## Crystals of four elements screened by formation energy

AM05 calculations in SIESTA 5.4.2, done one candidate at a time, are used to find which of 8 crystals of four elements has a formation energy within 0.07 eV/atom of -1.54 eV/atom.

Each candidate is listed with its mean atomic mass, which is known beforehand.

```
candidate   structure  mean atomic mass (u)
InAg9SnBi        P3m1                117.78
Sr2TiNbO6        I4/m                 41.20
ZrGe2SnO6      P4/mmm                 45.12
AlFeBi2O6        C2/m                 59.68
Li3Zn2SbO6       C2/m                 30.78
GeBi2Te3Se       Imm2                136.05
AlGa3Bi3P          Cm                111.76
Cd2NiAuPb2       F222                149.15
```

For crystals of four elements, earlier results suggest that the formation energy is mostly higher where the mean atomic mass is higher. We use this as a guide.

First, GeBi2Te3Se is calculated, with a result of -0.09 eV/atom. The value is too high. AlFeBi2O6, whose mean atomic mass is lower at 59.68 u, comes next and gives -1.59 eV/atom. This crystal meets the target within the tolerance, and no further candidates need to be checked.